Adjusting the biaxial strain in the (001) plane to set the minimum direct gap of CsCdF3 (cubic perovskite)

For CsCdF3 (cubic perovskite), we searched for the biaxial strain in the (001) plane yielding a minimum direct gap of 4.51 eV within 0.01 eV, with each run calculated at the PBEsol level in GPAW 26.7.0. Runs can be carried out only at -2.4, -1.6, -0.8 and 0 %, with no intermediate settings.

The search starts at 0 % with a result of 4.42 eV.
With the first run placed at one end of the range of settings and its result too low, all remaining candidates lie on a single side. Among them, -1.6 % comes next, and it gives 4.51 eV.
Since this is within the tolerance, the search is complete after two runs.